Suppose we need the strain normal to the plane of PtSnS4 (C2/m) to be 2.1 %, within 0.4 %. Calculations with MACE-MPA-0+D3(BJ) in MACE 0.3.16 tell us which biaxial strain in the (100) plane achieves this. Calculations are available only at the following settings: -2, -1, +1 and +2 %.

The search opens with a run at +2 %, which gives -3.5 %.

With the result too low, we can rely on a simple physical fact: a crystal that is stretched in a plane usually gets thinner across it. The setting that this suggests next is -1 %, and it gives 2.1 %. Since this agrees with 2.1 % within the tolerance, the search is complete after two runs.